**A search among films with (110) faces for a given ionisation energy**

Among 9 films with (110) faces, a crystal is sought whose ionisation energy is 3.19 eV, to within 0.04 eV. For this purpose the ionisation energy is calculated candidate by candidate with r2SCAN using the unnamed code. For each candidate, the mean nearest-neighbour distance has already been calculated. The values are given below.

\begin{tabular}{lrrr}
\hline
candidate & crystal structure & film & mean nearest-neighbour distance (Å) \\
\hline
Sr2MgSb2(110) & Cmc2\_1 & 9.2 Å & 2.96 \\
GaInP2(110) & Pmn2\_1 & 3.6 Å & 2.32 \\
HfCu2Se3(110) & C2/m & 3.7 Å & 2.36 \\
Ba2YNbO6(110) & Fm-3m & 9.0 Å & 2.15 \\
InSb(110) & zinc blende & 13.9 Å & 2.83 \\
MgO(110) & rock salt & 16.4 Å & 2.06 \\
SnO2(110) & Pbcn & 3.7 Å & 1.97 \\
Pb2SeS(110) & P4mm & 9.2 Å & 2.82 \\
Li5Zn7Cu2P7(110) & – & 14 Å, Cu at the surface & 2.42 \\
\hline
\end{tabular}

In earlier results for films with (110) faces, the ionisation energy mostly falls as the mean nearest-neighbour distance rises, a larger mean nearest-neighbour distance going with a lower ionisation energy. This trend guides the selection. The first candidate is MgO(110), for which an ionisation energy of 4.83 eV is obtained. A crystal with a larger mean nearest-neighbour distance is needed because the last value is too high. The choice falls on Li5Zn7Cu2P7(110) (mean nearest-neighbour distance 2.42 Å), which gives 4.84 eV. The result obtained for Li5Zn7Cu2P7(110) does not follow the expected trend and moves away from the target. Hence the mean nearest-neighbour distance is not all that counts, and additional candidates are calculated. Since the value exceeds the target, a candidate with a larger mean nearest-neighbour distance is chosen, namely InSb(110) (2.83 Å). The calculation yields 4.74 eV. This result is too high, so a crystal with a larger mean nearest-neighbour distance is taken next: Sr2MgSb2(110), with a mean nearest-neighbour distance of 2.96 Å. It gives 3.16 eV. The target of 3.19 eV is met within the tolerance, and the search among the crystals ends here.